A prescribed volume per atom for BaCaLuAsO6 (P4_2/mmc) and the biaxial strain in the (001) plane required to reach it

The biaxial strain in the (001) plane at which the volume per atom of BaCaLuAsO6 (P4_2/mmc) attains 13.495 Å³, to within 0.030 Å³, is to be determined. For this purpose, calculations are carried out with PET-OMat-S using UPET 0.3.1. The settings open to calculation are restricted to -1, 0, +1 and +2 %.

A value of 12.936 Å³ results from the first run, at -1 %. The value obtained so far is too low. Since stretching a crystal usually gives it more volume, the next run is made at 0 %, which gives 13.117 Å³. If the last two runs are joined by a straight line, the target is reached at about +2.1 %. The nearest setting that can be used is +2 %, where the value is 13.498 Å³. Since this falls within the tolerance, the search is complete, three runs having been made.